Lattice parameter c of Ba3Au2 (R-3) as a function of pressure

The target is a lattice parameter c of 18.85 Å for Ba3Au2 (R-3), within 0.03 Å. I varied the pressure and calculated each setting with PBEsol in the unnamed plane-wave code. The settings available to me are 0, 1, 2 and 3 GPa, and nothing in between.

The first run, at 1 GPa, gives 18.66 Å. The current value is too low. The relevant fact here is that pressure usually shortens the lattice parameters. Following it, the next setting is 0 GPa. That run gives 18.85 Å. That result meets the target within the tolerance. No further runs are needed.